# Screening films with (010) faces by ionisation energy

Which of the 10 films with (010) faces reaches an ionisation energy of 5.589 eV, within 0.060 eV, follows from calculations with PBEsol in VASP 6.6.1, run for one candidate at a time. Earlier calculations give the band gap of each candidate, as the following table lists.

| candidate | crystal structure | film | band gap (eV) |
|---|---|---|---|
| Ga2AsN(010) | Cm | 16.0 Å | 1.0 |
| MgSiP2(010) | Pna2_1 | 12.1 Å | 1.6 |
| Ge3Sn(010) | P2_1/m | 4.1 Å, H-capped | 2.4 |
| In2Ag3BiO6(010) | C2/m | 10.2 Å | 1.6 |
| BaSn2PbS4(010) | C2/m | 8.4 Å | 1.4 |
| CdAs(010) | Pbca | 3.9 Å | 0.8 |
| Au2S3(010) | Fdd2 | 3.5 Å | 1.5 |
| Li2NbSbO6(010) | Amm2 | 6.6 Å | 2.3 |
| AlGa2As3(010) | Cm | 12.1 Å | 0.9 |
| Y2Sc3N5(010) | Immm | 4.6 Å | 0.4 |

For films with (010) faces, earlier results link a larger band gap to a higher ionisation energy in most cases. The choice of the next candidate follows this trend.

Ga2AsN(010) comes first and gives 5.164 eV.

The result falls short of the target. The search moves to a larger band gap and takes BaSn2PbS4(010) (1.4 eV), which gives 4.041 eV.

Contrary to the rule of thumb, the value for BaSn2PbS4(010) lies further from the target, so other factors besides the band gap play a part. Since the value lies below the target, the search picks Li2NbSbO6(010), whose band gap of 2.3 eV is larger. It gives 7.835 eV.

That is too high, so the next candidate has a smaller band gap: Au2S3(010), with a band gap of 1.5 eV. It gives 5.350 eV.

Since the value lies below the target, the search picks MgSiP2(010), whose band gap of 1.6 eV is larger. It gives 5.629 eV.

The crystal therefore fits the target, which ends the search.